## Selecting from crystals of space group Pmn2_1 by density of states near the Fermi level

In this example we search 10 crystals of space group Pmn2_1 for a density of states near the Fermi level of 0.18 states/eV per atom, allowing 0.01 states/eV per atom, and we calculate the density of states near the Fermi level of one candidate at a time with RPBE in GPAW. Before these calculations were made, the crystal structures had been relaxed with a different method, PBEsol.

As a guide, the following table gives the known mean atomic mass of each candidate.

| candidate | mean atomic mass (u) |
|---|---|
| HgGeB2C | 61.37 |
| MnCoB2 | 33.87 |
| CoPtB2 | 68.91 |
| CrCoB2 | 33.14 |
| GaPt2Sb | 145.41 |
| PdIrSi2 | 88.70 |
| NiPdSi2 | 55.32 |
| Pt2SiGe | 122.72 |
| HgSnB2C | 70.59 |
| PdPtSi2 | 89.42 |

Earlier results for crystals of space group Pmn2_1 show that those with a higher mean atomic mass mostly have a lower density of states near the Fermi level, and this guides our choice among the candidates. Beginning with HgSnB2C, we find a density of states near the Fermi level of 0.25 states/eV per atom. This is too high, so a crystal with a higher mean atomic mass is chosen next: PdIrSi2, with a mean atomic mass of 88.70 u. It gives 0.17 states/eV per atom. Since this is within the tolerance of the target, this crystal is the one we were looking for.